The pressure that gives AlH3 (R-3c) a chosen elastic constant C33

The aim is to find the pressure at which the elastic constant C33 of AlH3 (R-3c) reaches 143.42 GPa, within 2.00 GPa. Calculations with PBEsol in VASP 6.6.1 answer this. Calculations could be carried out at 0, 1.5, 3, 4.5 and 6 GPa and at no other settings.

Run one is at 0 GPa, with a result of 124.23 GPa. Since the first setting lies at one end of the range, a result that is too low leaves only one side open. The search moves to 3 GPa. This run gives 143.33 GPa. The result is within the tolerance. No further runs are needed.